## Screening of films that contain sulfur for a target ionisation energy

Among 13 films that contain sulfur, a crystal with an ionisation energy of 5.114 eV (tolerance 0.050 eV) was sought. Each candidate was calculated in turn with PBE in GPAW. Values of band gap for all candidates, taken from previous calculations, were as follows.

```
candidate	crystal structure	film	band gap (eV)
GaCuS2(11-20)	P3m1	7.6 Å	0.727
SiS2(110)	I-42d	10.0 Å	2.442
Pb5Se2S3(010)	Immm	12.2 Å	1.157
Ge3TeSeS(010)	Cm	10.0 Å	0.731
SnPbSeS(11-20)	R3m	8.5 Å	1.049
Si5Te2S8(110)	–	10 Å, Te at the surface	1.645
ZnCd2Te2S(010)	Cm	6.6 Å	1.696
GeSnS2(010)	Cm	5.9 Å	0.678
Zn3Te2S(010)	Cm	18.9 Å	1.194
CaMgS2(10-10)	R-3m	6.7 Å	1.837
CdPbTeS(11-20)	R3m	8.5 Å	1.787
Zn2Hg2SeS3(11-20)	P3m1	10.2 Å	1.193
KTiS2(11-20)	R-3m	3.7 Å	0.340
```

For films that contain sulfur, earlier results indicated that the ionisation energy was mostly higher where the band gap was larger. The search made use of this.

The first candidate was KTiS2(11-20), with an ionisation energy of 3.366 eV. Since the value fell short of the target, Si5Te2S8(110) was chosen for its larger band gap of 1.645 eV. The result was 5.785 eV. A straight line through the last two results put the target at a band gap of about 1.283 eV. Of the remaining candidates, Zn3Te2S(010) came nearest (1.194 eV) and gave 5.116 eV. The result met the target of 5.114 eV within the tolerance, so this was the crystal being sought.